Using rev-vdW-DF2 in VASP 6.6.1, we work through 11 point defects in crystals that contain selenium, one at a time, in search of a change in volume per atom of −0.974 % within 0.100 %.

For each candidate, the distance to the site's neighbours is already known from earlier calculations:

```
candidate,crystal structure,defect,mean distance to neighbours (Å)
Ge2SeS,Pmn2_1,"Sn-doped, cell of 32 atoms",2.676
PdPtSe4,P2_1/c,"Au-doped, cell of 24 atoms",2.596
GaIn3Se2S2,Pm,12.5% Br,2.831
MoSe2,P6_3/mmc,"W-doped, cell of 24 atoms",2.542
MoTeSe,P-3m1,"P-doped, +1.2% biaxial strain in the (0001) plane, cell of 24 atoms",2.429
Mo2Te3Se,Pmm2,"P-doped, cell of 24 atoms",2.392
Ge4Se3S,Pm,"In-doped, cell of 32 atoms",2.814
Mo2TeSeS2,P3m1,"Bi-doped, cell of 24 atoms",2.864
Hf2SeS3,P3m1,"Cl-doped, cell of 24 atoms",2.661
CrMoSe2S2,P3m1,25% P,2.405
WSe2,P6_3/mmc,"Cl-doped, cell of 24 atoms",2.514
```

Earlier results establish a rule that holds for point defects in crystals that contain selenium: the distance to the site's neighbours and the change in volume per atom mostly rise together. This rule steers the search.

1. We begin with P-doped MoTeSe, which gives −2.133 %.
2. The value falls short of the target, so we move to Au-doped PdPtSe4, whose distance to the site's neighbours of 2.596 Å is larger. It gives 0.694 %.
3. Drawing a straight line through the two latest results, we expect the target at a distance to the site's neighbours of about 2.497 Å. We take Cl-doped WSe2, at 2.514 Å the closest left, and obtain −0.572 %.

None of the untried candidates has a distance to the site's neighbours between 2.429 Å and 2.514 Å, the range in which the results so far and the search rule place the wanted crystal. The search therefore ends after three runs without finding it. The closest value belongs to Cl-doped WSe2, at −0.572 %.